Which biaxial strain in the (0001) plane gives Al2GaAs3 (P3m1) a band gap of 0.99 eV, within 0.02 eV? Runs with PBEsol in the unnamed code are carried out until this is settled. Each run must use one of the following settings: 0, +0.5, +1 and +1.5 %.

Starting at 0 %, the value comes out as 1.07 eV. An initial value above the target, obtained at the limit of the range, left settings on only one side to try. Next was +0.5 %: 0.98 eV. With this value the target of 0.99 eV is met within the tolerance, and the search is finished.